Which of 14 crystals that contain molybdenum has a formation energy of -0.36 eV/atom, within 0.04 eV/atom? Candidates were calculated one at a time using PBEsol in the unnamed plane-wave code.

Earlier calculations had given the following values of mean nearest-neighbour distance for the candidates.

| candidate | structure | mean nearest-neighbour distance (Å) |
|---|---|---|
| Ti3MoC4 | I4/mmm | 2.137 |
| NbWMo2 | P4/mmm | 2.742 |
| CoMo3B3 | Cmcm | 2.085 |
| WMo | Cmmm | 2.715 |
| Zr3MoSi2 | Fmm2 | 2.672 |
| Zr2MoN | P6_3/mmc | 2.422 |
| AgMo | Cmmm | 2.632 |
| TaMoCN | P4/mmm | 2.167 |
| Zr3WMo2N6 | P3m1 | 2.204 |
| W3MoN4 | P-6m2 | 2.170 |
| NbCo6Mo | P4/mmm | 2.507 |
| Ta2VMo3 | P4/mmm | 2.711 |
| MoSnO4 | I4_1md | 2.018 |
| CuPtMo6 | Pm-3 | 2.497 |

The candidates were ordered using a trend found in earlier results for crystals that contain molybdenum: those with a larger mean nearest-neighbour distance mostly had a higher formation energy.

The first candidate was Ta2VMo3, with a formation energy of -0.15 eV/atom. Since the value exceeded the target, AgMo was chosen for its smaller mean nearest-neighbour distance of 2.632 Å. The result was 0.47 eV/atom. With AgMo, the value moved away from the target even though the mean nearest-neighbour distance suggested otherwise. The search continued with this in mind. To bring the value down, a smaller mean nearest-neighbour distance was needed. W3MoN4, at 2.170 Å, was calculated and returned -0.35 eV/atom. This crystal matched the requirement, and the search ended after three runs.